## What biaxial strain in the (001) plane brings the density of Ga6Sb3AsP2 (Pm) to a target value

Using PET-MAD-S 1.6 in UPET, I searched for the biaxial strain in the (001) plane at which Ga6Sb3AsP2 (Pm) has a density of 5.136 g/cm³, within 0.010 g/cm³. Settings other than -2.4, -1.6, -0.8 and 0 % could not be run, so only those values are covered.

A first run at -2.4 % yields 5.325 g/cm³. The value so far is too high. Since stretching a crystal usually lowers its density, the next setting to try is -0.8 %, which gave 5.194 g/cm³.

Drawing a straight line through the last two points puts the target near -0.09 %. At 0 %, the closest setting available, the result is 5.130 g/cm³. That is within tolerance of the target, so the search stops here.